Among 13 crystals that contain tin, I looked for one with an effective electron mass of 0.122 mₑ within 0.020 mₑ, calculating the effective electron mass with r2SCAN in the unnamed plane-wave code for one candidate at a time. The minimum direct gap of every candidate is known from earlier calculations and is given in the following table.

| candidate | structure | minimum direct gap (eV) |
|---|---|---|
| Zn2Sn5O7 | C2/m | 0.70 |
| BeAu2SnS4 | I-4 | 0.34 |
| WSnO5 | Cm | 2.58 |
| Zr3SnPb2O9 | P-3m1 | 2.64 |
| CdSnO3 | R3c | 1.50 |
| Ba3HfSn2O9 | P4/mmm | 2.51 |
| CsSnBr3 | cubic perovskite | 0.69 |
| Ge5SnN8 | R-3m | 1.81 |
| LiGaSnS4 | I-4 | 2.75 |
| BaSnS2 | P2_1/c | 2.08 |
| Si3SnO8 | Immm | 4.56 |
| K2SnCl6 | Fm-3m | 2.97 |
| SrSc2SnO6 | R32 | 2.02 |

I chose candidates using a trend seen in earlier results for crystals that contain tin: those with a larger minimum direct gap mostly also have a larger effective electron mass. The search opened with Ge5SnN8, which yielded 0.190 mₑ. That is too high. Moving to a smaller minimum direct gap, I calculated CdSnO3, whose minimum direct gap is 1.50 eV, and found 0.189 mₑ. This is too high, so I turned to a crystal with a smaller minimum direct gap: Zn2Sn5O7, whose minimum direct gap is 0.70 eV. It gave 0.345 mₑ. The calculation for Zn2Sn5O7 departs from the rule of thumb, moving away from the target. Other factors besides the minimum direct gap evidently play a role. I proceeded with the search. With the result too high, I selected BeAu2SnS4, which has a smaller minimum direct gap of 0.34 eV. It yielded 0.093 mₑ. Drawing a straight line through the two most recent points, I expect the target at a minimum direct gap of roughly 0.38 eV. I therefore calculated CsSnBr3, whose minimum direct gap of 0.69 eV is the closest left, and obtained 0.130 mₑ. With this result inside the tolerance, I identified this crystal as the one sought.